The question here is which of 10 films with (11-20) faces has a surface energy of 1.99 J/m², within 0.07 J/m², where the surface energy is calculated with MACE-MPA-0 in MACE one candidate at a time. Earlier calculations already give the mean nearest-neighbour distance of each candidate, as listed in the table below.

| candidate | crystal structure | film | mean nearest-neighbour distance (Å) |
|---|---|---|---|
| InNiAg(11-20) | P3m1 | 6.6 Å | 2.695 |
| Cr2WP3(11-20) | P-6m2 | 6.2 Å | 2.304 |
| ZnHg4S5(11-20) | R3m | 6.2 Å | 2.472 |
| AlCuO2(11-20) | P6_3/mmc | 7.2 Å | 1.843 |
| InNiCu(11-20) | P3m1 | 6.3 Å | 2.586 |
| ZrNbC2(11-20) | R-3m | 8.0 Å | 2.192 |
| NiCuSb2(11-20) | P-3m1 | 6.1 Å | 2.551 |
| FeCo(11-20) | R-3m | 7.6 Å | 2.448 |
| Mg2SeS(11-20) | R-3m | 7.5 Å | 2.509 |
| AlCo(11-20) | WC type | 6.8 Å | 2.376 |

Among films with (11-20) faces, a larger mean nearest-neighbour distance has mostly gone together with a lower surface energy in earlier results. We use this to choose the next candidate.

A first calculation for NiCuSb2(11-20) gives a surface energy of 0.71 J/m².

Below target. The next choice is ZrNbC2(11-20), with a smaller mean nearest-neighbour distance of 2.192 Å. Its result is 2.86 J/m².

The linear estimate from the last two results is a mean nearest-neighbour distance of about 2.337 Å, so we take Cr2WP3(11-20), whose mean nearest-neighbour distance of 2.304 Å is nearest among those left. It gives 2.11 J/m².

A straight line through the last two results puts the target at a mean nearest-neighbour distance of about 2.322 Å. Of the remaining candidates, AlCo(11-20) comes nearest with 2.376 Å, and it gives 1.94 J/m².

This is the crystal we were looking for, so the search ends here, after four runs.